The question is which biaxial strain in the (010) plane gives TiTaWMo (Cmm2) a density of 12.96 g/cm³, within 0.02 g/cm³. It was answered by calculations with PBE in CP2K. Bear in mind that we can only look at -1.6, -0.8, 0, +0.8 and +1.6 %, since those are the settings for which runs can be done here.

A first calculation at 0 % yields 12.79 g/cm³. The value so far is too low. Since stretching a crystal usually lowers its density, the next setting to try is -0.8 %, which gives 12.87 g/cm³. A straight line through the last two runs reaches the target at about -1.70 %. The nearest available setting is -1.6 %, which gives 12.96 g/cm³. The search is finished: the result lies within the tolerance, reached in three runs.